Which biaxial strain in the (001) plane gives Cu3Ag3Sn2 (Pmm2) a density of 9.18 g/cm³? We accept any result within 0.01 g/cm³. To find out, we run MACE-MPA-0 calculations in MACE. Keep in mind that only a few settings are available. They are -2, -1, 0, +1 and +2 %.

Let us start with 0 %. The result is 9.13 g/cm³. The current value is too low. Here the physics helps, since stretching a crystal usually lowers its density. The next setting is therefore -1 %. It gives 9.18 g/cm³. This result is within the tolerance. No more runs are needed.